Which biaxial strain in the (0001) plane puts the maximum zone-centre phonon frequency without LO shift of NaBiS2 (R-3m) at 260.1 cm⁻¹, within 0.5 cm⁻¹? Calculations with PET-OMAD-S in UPET 0.3.1 settle it. Runs are only available at -1.5, -1, -0.5 and 0 %.

The first run, at 0 %, gives 257.6 cm⁻¹. -0.5 % comes next, because the first run sat at the limit of the settings and fell short, leaving only one side. It gives 259.9 cm⁻¹. That is close enough, so the search stops after two runs.